### Finding the biaxial strain in the (100) plane that gives Sn4Se5S3 (Cm) its wanted mean nearest-neighbour distance

We ask at which biaxial strain in the (100) plane the mean nearest-neighbour distance of Sn4Se5S3 (Cm) reaches 2.6616 Å, within 0.0020 Å, and answer this with calculations using PBE+D3(BJ) in the unnamed plane-wave code. We restrict the runs to -2, -1, 0, +1 and +2 %, and no intermediate settings are computed.

The search starts at 0 %, where the result is 2.6479 Å.
The current result is too low, and stretching a crystal usually moves its atoms apart. The next run therefore uses +1 % and yields 2.6573 Å.
We continue in the same direction to +2 %, since the last step did not go far enough. It gives 2.6665 Å.
The target of 2.6616 Å falls between the results for +1 % and +2 %, and no setting lies between these two. Neither result is within the tolerance. The best available choice is +1 %, with 2.6573 Å, while a straight line between the two results reaches the target at about +1.5 %.